**Choosing the strain along [0001] under uniaxial stress for a wanted minimum direct gap of Al5GaN6 (P3m1)**

Which strain along [0001] under uniaxial stress brings the minimum direct gap of Al5GaN6 (P3m1) to 3.523 eV, within 0.020 eV? LDA calculations in CP2K 2026.2 give the answer. Relaxation of the structures was done earlier with PBEsol, not with the method used here. The only available settings are -1.2, 0, +1.2 and +2.4 %.

The search starts at +2.4 %, which gives 3.272 eV. The opening run took the outermost setting and fell short of the target. This leaves a single direction open. Moving to 0 % gives 3.518 eV. The result is within tolerance, which ends the search after two runs.